We now seek, among 8 crystals that contain magnesium, a crystal with a band gap of 2.314 eV, allowing 0.100 eV. The band gap is obtained with r2SCAN+rVV10 in VASP for one candidate after another. The crystal structures had been relaxed beforehand with another method, r2SCAN.

The mean atomic mass is already known for all candidates. It is listed in the following table.

| candidate | structure | mean atomic mass (u) |
|---|---|---|
| MgSc2Ga2 | P4/mbm | 50.73 |
| La2MgTlAg4 | P4/mmm | 117.25 |
| MgZnO2 | P4/mmm | 30.42 |
| MgHg4S5 | I-4 | 98.70 |
| La2MgInAg4 | P4/mmm | 106.05 |
| MgMn6Ge3Sn3 | P-6m2 | 71.38 |
| Mg4PBr5 | P-62m | 52.77 |
| Mg2ZnO3 | P-3m1 | 27.00 |

For crystals that contain magnesium, previous results indicate that the mean atomic mass and the band gap tend to move in opposite directions, those with a higher mean atomic mass mostly having a smaller band gap. We use this to pick candidates.

Starting with La2MgInAg4, we find a band gap of 0.000 eV. Too low. Following the rule of thumb, we choose MgSc2Ga2, whose mean atomic mass of 50.73 u is lower, and find 0.000 eV. Since the value is too low, the next candidate is Mg2ZnO3, with a lower mean atomic mass of 27.00 u. Its result is 2.756 eV. A straight line through the last two points meets the target at a mean atomic mass of about 30.81 u. The nearest candidate left, MgZnO2 with 30.42 u, gives 2.275 eV. This crystal is therefore the one we were looking for.